## Steering Re (hcp) towards a target c-axis Drude plasma energy through the pressure

At what pressure does the c-axis Drude plasma energy of Re (hcp) reach 8.920 eV, to within 0.010 eV? Calculations with PBEsol in the unnamed code answer the question. Only certain settings are open to the calculations here, namely 0, 2.5, 5, 7.5 and 10 GPa.

Starting at 10 GPa, we obtain 9.072 eV. The search began at an extreme setting, and the result came out too high. That leaves settings on one side only. Trying 5 GPa next gives 8.970 eV. Drawing a straight line through the two most recent results puts the target near 2.5 GPa. We run at 2.5 GPa, the closest setting on offer, and get 8.926 eV. That is within the tolerance, so the search stops here.